Calculations with PBEsol in GPAW 26.7.0 are used to find a biaxial strain in the (001) plane for Co5Pd (Amm2). At that setting, the density of states near the Fermi level should equal 0.930 states/eV per atom within 0.005 states/eV per atom. The choice of setting is limited. A run can be made at -1.5, 0, +1.5 and +3 % only.

The search starts at +1.5 %, which gives 0.970 states/eV per atom. The result lies too high. A single run cannot tell us the direction. A second run at +3 % gives 1.024 states/eV per atom. On a linear estimate, the target lies at about +0.4 %. The nearest setting we can use is 0 %. There the value is 0.932 states/eV per atom. The result is close enough to 0.930 states/eV per atom. The search is complete after three runs.